The task is to find the pressure at which ScAl2InCd2O8 (Pm) has a volume per atom of 12.243 Å³. A deviation of 0.070 Å³ is allowed. Each run is a calculation with SevenNet-0, done in SevenNet 0.13.0. Only the following settings can be computed: 0, 3, 6 and 12 GPa.

We start at 0 GPa. The result is 12.481 Å³.

The value so far is too high. We know that pressure lowers the volume per atom. So the next setting is 6 GPa, on the side this points to. It gives 12.020 Å³.

The last two runs define a straight line. On it, the target lies at roughly 3.1 GPa. The closest setting we can use is 3 GPa, which gives 12.240 Å³.

This is within the tolerance, so the search ends.

The table below lists all runs described above, in the order in which they were made.

```
pressure (GPa)  volume per atom (Å³)
0                             12.481
6                             12.020
3                             12.240
```